## Computational search for a given effective hole mass in crystals that contain oxygen

The effective hole mass of 11 crystals that contain oxygen is computed candidate by candidate at the r2SCAN+D3(BJ) level in VASP until a value of 1.12 mₑ within 0.20 mₑ is obtained. Structural relaxation was performed separately, using r2SCAN, before the properties were computed. Below, the candidates are given with the band gap known from earlier calculations.

| candidate | structure | band gap (eV) |
|---|---|---|
| HgSiO3 | R32 | 0.598 |
| Mg2GeSnO6 | Cc | 2.700 |
| MgAlInO4 | Imma | 3.381 |
| Mg2GeO4 | P-3m1 | 4.275 |
| MgZnGa2In2O8 | Pm | 2.160 |
| MgZn2CdO4 | Pm | 1.194 |
| Zn3CdO4 | Cm | 0.752 |
| LuBO3 | R-3c | 5.716 |
| SiGeSn2O8 | Pmmm | 1.812 |
| Cu3AgO2 | Cmce | 0.700 |
| Zn3CdO4 | Pmm2 | 0.680 |

Earlier results for crystals that contain oxygen show that a larger band gap mostly goes with a larger effective hole mass, and this trend is used to guide the choice of candidates. The first candidate, Mg2GeO4, yields an effective hole mass of 8.79 mₑ. As the result is too high, HgSiO3 is calculated next, its band gap of 0.598 eV being smaller. It yields 1.15 mₑ. This result is within the tolerance, so this crystal was identified as the one sought.